Tuning the mean nearest-neighbour distance of GaN (wurtzite) by shear strain between [1-100] and [11-20]

Target: a mean nearest-neighbour distance of 1.938 Å for GaN (wurtzite), within 0.001 Å. Parameter: shear strain between [1-100] and [11-20]. Method: PBEsol in VASP. Settings other than 0, +2.25, +4.5 and +6.75 % cannot be run.

At +6.75 %, the calculated value is 1.935 Å. Because the first run was made at an end setting and gave a value below the target, the search can continue on one side only. The next run uses +2.25 % and gives 1.941 Å. A linear estimate from the last two points puts the target near +4.5 %. The run at +4.5 %, the closest available setting, gives 1.938 Å. The result is within the tolerance, so no further runs are needed. Total: three runs.